Calculations with SevenNet-l3i5 in SevenNet were used to establish at which share of Hf replaced by Zr the volume per atom of HfO2 (Pbca) comes to 11.839 Å³, with a tolerance of 0.030 Å³. The runs are restricted to the settings 0, 25, 50, 87.5 and 100 %.

The search was started at 50 %, where a value of 11.972 Å³ was obtained. The value exceeds the target, and with a single point the direction of change is unknown. A second calculation at 87.5 % gave 12.178 Å³. A linear estimate from the last two results places the target near 26 %. The closest available setting is 25 %, which gave 11.834 Å³. This lies within the tolerance, and the search was completed.